To find the biaxial strain in the (010) plane at which the mean nearest-neighbour distance of Si11Ge5 (Pm) comes to 2.368 Å within 0.002 Å, we ran Tersoff calculations in LAMMPS. Calculations could be set up at -2, -1, 0, +1 and +2 % and at no other settings.

A first run was made at +2 % and gave 2.390 Å. Because stretching a crystal usually moves its atoms apart and the last result was too high, the next setting followed directly: 0 %. Its run gave 2.368 Å. The run at 0 % gave 2.368 Å, which met the target of 2.368 Å. The search took two runs.